Runs with PBEsol in GPAW are used to find the pressure at which Na5LiSe6 (P-62m) reaches a change in volume per atom of −9.0 %. A deviation of up to 0.5 % is accepted. The runs are limited to 1.5, 3, 4.5 and 6 GPa.

At 1.5 GPa, the first run yields −5.0 %. The first run at an extreme setting gave a value that was too high. This leaves settings on one side only. We therefore try 4.5 GPa. The result is −12.1 %. Drawing a straight line through the last two results gives about 3.2 GPa. The nearest setting we can use is 3 GPa. There the value is −9.0 %. The result lies within the tolerance. No further runs are needed.